The question here concerns Ag (fcc): for what pressure is its Fermi velocity equal to 14.30 ×10⁵ m/s, within 0.02 ×10⁵ m/s? I address it with WC, as implemented in FLEUR. I did not relax the structures with the method used for the properties but beforehand, with PBEsol. The available data are limited to the settings 0, 3, 6 and 9 GPa.

The first run, at 6 GPa, gives 14.41 ×10⁵ m/s.

This is too high. Since one run does not tell me in which direction to move, I made a second run at 3 GPa, which gives 14.31 ×10⁵ m/s.

That is close enough to 14.30 ×10⁵ m/s, and the search is complete.